Calculations with SevenNet 0.13.0 at the SevenNet-l3i5+D3(BJ) level were used to find the share of O replaced by S for which the volume per atom of Ag2O (Pn-3m) lies within 0.40 Å³ of 24.22 Å³. Only a fixed set of settings could be run, namely 0, 25, 50, 75 and 100 %.

At 100 %, the first calculation yielded 25.81 Å³. Since the first result, taken at the outermost setting, was too high, only one direction was left to explore. The next run used 75 % and returned 24.00 Å³. This is within the tolerance, so the search ended there after two runs.